This section follows a search for the share of Lu replaced by Sc that brings the mean nearest-neighbour distance of Lu2AlGaO6 (R3) to 1.9609 Å, with a tolerance of 0.0020 Å, based on PBE runs in the unnamed plane-wave code. Runs are available at 0, 25, 50, 75 and 100 % and at no other settings, which means the setting in question can only be one of these.

At 100 %, the first value obtained is 1.9523 Å. With the first run placed at an extreme setting and its result too low, the remaining choices all lay on one side of it. The search therefore continued with 75 %, and the result there was 1.9598 Å. The run at 75 %, with 1.9598 Å, meets the target of 1.9609 Å, and the search ends after two runs.